The question is which of 11 crystals that contain tin has a maximum zone-centre phonon frequency without LO shift of 300 cm⁻¹, within 10 cm⁻¹. The maximum zone-centre phonon frequency without LO shift is calculated with PET-MAD-S 1.6 in UPET, one candidate at a time.

For all candidates, the mean atomic mass is known beforehand:

```
candidate            mean atomic mass (u)
ZnSnSeS (R3m)                       73.78
Rb2SnI4BrCl (I4mm)                 101.40
Cs4WSnCl12 (P4/mmm)                 69.98
NaSn3 (Cu3Au type)                  94.78
SnS2 (Pa-3)                         60.94
Ag2HgSnTe2S2 (Fmm2)                106.80
Sn5PbTe6 (C2/m)                    130.53
Si2GeSn (Pm)                        61.88
Si3Ge2Sn (P3m1)                     58.04
SnPb2SeS2 (Imm2)                   112.70
Ge3SnTe4 (C2/m)                    105.88
```

Earlier results for crystals that contain tin show that those with a higher mean atomic mass mostly have a lower maximum zone-centre phonon frequency without LO shift, which helps guide the choice.

Starting with Cs4WSnCl12, the result is 334 cm⁻¹. That is too high, so a crystal with a higher mean atomic mass comes next: ZnSnSeS, whose mean atomic mass is 73.78 u. It gives 298 cm⁻¹. This crystal matches 300 cm⁻¹ within tolerance, which ends the search.